Runs with GFN1-xTB in tblite are used to pin down the biaxial strain in the (110) plane at which the maximum zone-centre phonon frequency without LO shift of Si3Sn (P-4m2) equals 448.3 cm⁻¹, to within 1.0 cm⁻¹. Only -1, 0, +1 and +2 % are on offer as run settings.

Starting at 0 %, the result is 455.2 cm⁻¹.

Too high so far. A second run at −1 % is needed to see which way to move. Result: 464.7 cm⁻¹.

The last two runs, joined by a straight line, point to roughly +0.7 %. Running at +1 %, the nearest available, gives 448.1 cm⁻¹.

That is within the tolerance of the target, so the search stops here after three runs.